This example searches 13 crystals that contain arsenic for a bulk modulus of 71.68 GPa, within 2.00 GPa. Using SevenNet with SevenNet-0, we calculate the candidates one by one. We begin with what is already known. Earlier calculations provide the formation energy for every candidate, and these values are collected here.

| candidate | structure | formation energy (eV/atom) |
|---|---|---|
| Al3In3SbAs3P2 | P31m | −0.32 |
| AlGa3InAs5 | Imm2 | −0.35 |
| LuMn2AlAs | I4mm | −0.48 |
| Al2In2SbAs3 | R3m | −0.28 |
| AlGa5As6 | Cm | −0.38 |
| Al12SbAs2P9 | Cm | −0.57 |
| Mg2Ge2As3P | C2 | −0.30 |
| In3SbAs2 | P3m1 | −0.18 |
| TaNbAsP | Imm2 | −0.74 |
| Ga4AsP3 | Cm | −0.41 |
| GaAs | wurtzite | −0.35 |
| GaAlAs2 | R3m | −0.43 |
| PbSbAsO6 | P312 | −1.37 |

The choice is guided by earlier results for crystals that contain arsenic. In these, a higher formation energy mostly comes with a lower bulk modulus. Our first choice is GaAs, and its bulk modulus turns out to be 58.22 GPa. As the value falls short of the target, a crystal with a lower formation energy is chosen next. This is LuMn2AlAs, at −0.48 eV/atom, and the result is 91.95 GPa. A straight line through the last two results puts the target at a formation energy of about −0.40 eV/atom. Of the remaining candidates, Ga4AsP3 comes nearest, with −0.41 eV/atom, and gives 71.32 GPa. This matches the target within the tolerance, so this crystal is the one we were looking for.